The task is to find the strain along [001] under uniaxial stress at which CdO (rock salt) has a volume per atom of 12.89 Å³, within 0.01 Å³. Calculations with r2SCAN in GPAW provide the answer. You can run the calculation only at -4.5, -3, -1.5 and 0 %.

Run one uses 0 % and returns 13.03 Å³. So far the result is too high. We know that stretching a crystal usually gives it more volume. This tells us which side to search, and the next run uses -1.5 %, which gives 12.97 Å³.

A straight line through the last two runs reaches the target at about -3.5 %. The nearest available setting is -3 %, which gives 12.93 Å³. A linear estimate from the last two runs points to about -4.5 %. You take the closest setting, -4.5 %, and get 12.89 Å³. That meets the target within the tolerance. The search ends here, after four runs.